We look among 15 films that contain tin for one whose surface energy is 0.412 J/m², to within 0.060 J/m². Each candidate is calculated separately with PET-MAD-S 1.6 in UPET. Known mean nearest-neighbour distances of the candidates, from earlier calculations:

\begin{tabular}{lrrr}
\hline
candidate & crystal structure & film & mean nearest-neighbour distance (Å) \\
\hline
SnSeS(110) & Imma & 13.5 Å & 2.581 \\
Pt2SiSn(100) & Pmn2\_1 & 3.6 Å & 2.450 \\
TiSnO4(100) & I-4m2 & 3.9 Å & 1.897 \\
In2Sn(010) & C2/m & 8.4 Å & 3.204 \\
CuAuSn2(10-10) & P-3m1 & 3.7 Å & 2.649 \\
Mg2SiSnN4(100) & I-4 & 9.5 Å & 1.857 \\
Sn3N4(0001) & P6\_3/m & 5.2 Å & 2.000 \\
SnS2(110) & I-42d & 11.7 Å & 2.364 \\
Ti2SiSn(100) & Pmn2\_1 & 3.8 Å & 2.584 \\
Sc2SnO5(001) & Cmcm & 5.2 Å & 1.949 \\
KSnAs(10-10) & P6\_3mc & 10.7 Å & 2.872 \\
Ag2SnSeS2(100) & Cmc2\_1 & 18.3 Å & 2.449 \\
SnPb4Se5(100) & I4/mmm & 8.8 Å & 2.843 \\
Si2GeSnC2(100) & I-4m2 & 5.2 Å & 2.004 \\
CdSnAsP(11-20) & R3m & 8.5 Å & 2.507 \\
\hline
\end{tabular}

In earlier results for films that contain tin, mean nearest-neighbour distance and surface energy mostly move in opposite directions: a larger mean nearest-neighbour distance, a lower surface energy. That tells us where to look. The first run, for Sc2SnO5(001), gives 1.611 J/m². Too high, so we go to a larger mean nearest-neighbour distance: SnSeS(110) (2.581 Å), which gives 0.355 J/m². That matches the target of 0.412 J/m², so this crystal is the one, found after two runs.